## TaCu3S4 (P-43m): the share of S replaced by Se that gives the wanted lattice parameter a

At which share of S replaced by Se does the lattice parameter a of TaCu3S4 (P-43m) come to 5.506 Å, within 0.009 Å? This is determined with PET-OMat-S+D3(BJ) in UPET. No settings other than 0, 25, 50, 75 and 100 % were considered in the runs.

At 0 %, the first run yields 5.400 Å. The first run was made at the extreme setting and gave a value that is too low, so only settings on one side remain. The next run, at 25 %, gives 5.440 Å. A linear estimate from the last two runs places the target at about 66 %, so the nearest available setting, 75 %, is used. It gives 5.524 Å. The target is enclosed by the runs at 25 % and 75 %. The setting 50 %, between them, is therefore tried, giving 5.481 Å. No available setting gives a value within the tolerance. The target of 5.506 Å lies between the results for 50 % and 75 %, which are neighbours. Of these, 75 % is closer, at 5.524 Å, and a linear estimate places the target at about 65 %.